At what strain along [0001] under uniaxial stress does the maximum zone-centre phonon frequency without LO shift of CrBiO3 (R32) reach 602.1 cm⁻¹, to within 0.7 cm⁻¹? We answer this with calculations using PBEsol in the unnamed code. Only the settings -3, -2, -1 and 0 % are open to calculation, and no values in between can be tried.

Starting at -3 %, we find 611.6 cm⁻¹. Starting at an end of the range gave a value that was too high. That leaves a single direction to search in, and the next choice is -2 %. It yields 606.9 cm⁻¹. By a straight-line estimate from the two latest runs, we need about -1.0 %. The closest setting is -1 %, which gives 602.1 cm⁻¹. This result lies within the tolerance, which completes the search.